**Adjusting biaxial strain in the (0001) plane to reach a chosen volume per atom for GdYO2 (R3m)**

This search looks for the biaxial strain in the (0001) plane giving GdYO2 (R3m) a volume per atom of 18.998 Å³, with a tolerance of 0.050 Å³. Each run is a MACE-MPA-0 calculation in MACE. Only -2, -1, 0, +1 and +2 % are on offer as run settings.

A first calculation at 0 % comes out at 19.233 Å³. -2 % was chosen next because stretching a crystal usually gives it more volume and the last value was too high. It comes out at 18.753 Å³.

Drawing a straight line through the last two points puts the target near -1.0 %. We run the nearest available setting, -1 %, and get 19.000 Å³. That is within the tolerance of the target, so the search stops here after three runs.